Among 11 crystals of space group Cm, a crystal with a band gap of 1.478 eV, within 0.060 eV, is sought. Candidates are calculated one after another with RPBE, using SIESTA.

Values of mean atomic mass, already available for each candidate, are as follows.

```
candidate      mean atomic mass (u)
Mg2CdO3                       34.84
Cd3Pb3Te3SeS2                123.73
AlGa5Sb5P                     84.61
Lu2HfSiO7                     60.77
AlGa5Sb5N                     83.20
SiGe2Pb                       95.14
AlIn3N4                       53.43
Al4AsP3                       34.47
MgZnCdO3                      41.68
MgZn3Cd2O6                    45.10
AlGa5Sb5As                    88.28
```

Earlier results show a trend for crystals of space group Cm: those with a higher mean atomic mass mostly have a smaller band gap. Candidates are chosen with this in mind.

For Al4AsP3, the first candidate, the result is 1.607 eV.

Because the result lies above the target, the choice falls on a crystal with a higher mean atomic mass, namely Mg2CdO3 (34.84 u). The calculated value is 1.478 eV.

After two runs, Mg2CdO3 is found to meet the target, with 1.478 eV.